**A search of crystals that contain nitrogen for a given density of states near the Fermi level**

The task is to find, among 8 crystals that contain nitrogen, one with a density of states near the Fermi level of 1.036 states/eV per atom ± 0.010 states/eV per atom. Candidates are calculated one after another with optPBE-vdW in VASP. The structures used here had been relaxed beforehand with a different method, r2SCAN. The table gives the known mean atomic mass of all candidates.

| candidate | structure | mean atomic mass (u) |
|---|---|---|
| Nb2W2CN3 | P3m1 | 75.94 |
| Y4HfN5 | I4/m | 60.41 |
| Nb2Mo2CN3 | P3m1 | 53.97 |
| Ta2Nb2CN3 | P3m1 | 75.22 |
| Nb2V2CN3 | P3m1 | 42.72 |
| Cr2N | P-31m | 39.33 |
| Hf2NbVN4 | Cm | 69.61 |
| Nb4N3 | I4/mmm | 59.09 |

The choice of candidates is guided by a trend seen in earlier results for crystals that contain nitrogen: where the mean atomic mass is higher, the density of states near the Fermi level is mostly lower.

The first candidate is Ta2Nb2CN3, with a density of states near the Fermi level of 0.532 states/eV per atom.

The value is too low. We move to a lower mean atomic mass and take Nb2V2CN3 (42.72 u), which gives 0.549 states/eV per atom.

Since the value is too low, the next crystal should have a lower mean atomic mass. The choice is Cr2N, at 39.33 u, and it yields 1.041 states/eV per atom.

The result matches the target of 1.036 states/eV per atom within the tolerance, and this crystal is the one sought. The search ends after three runs.